### Finding a prescribed minimum optical phonon frequency within crystals of the CdI2 type

Which of 9 crystals of the CdI2 type has a minimum optical phonon frequency of 307 cm⁻¹, to within 3 cm⁻¹? To answer this, the minimum optical phonon frequency is calculated for one candidate at a time, with r2SCAN+D3(BJ) in GPAW. Previous calculations provide the bulk modulus of each candidate, and the table below gathers them together.

```
candidate  bulk modulus (GPa)
HfSe2                   34.83
HfTe2                   27.11
ZrTe2                   27.62
ZrSe2                   35.25
PtSe2                   47.45
MgCl2                   25.37
ZrS2                    39.30
PtS2                    50.78
SnSe2                   32.77
```

The choice is guided by earlier results for crystals of the CdI2 type, in which those with a higher bulk modulus mostly have a higher minimum optical phonon frequency as well. We start with ZrTe2. Its minimum optical phonon frequency is 104 cm⁻¹. Since the value falls short of the target, the next candidate should have a higher bulk modulus. This is PtS2, at 50.78 GPa, which yields 305 cm⁻¹. That matches the target, 307 cm⁻¹, and the search ends here.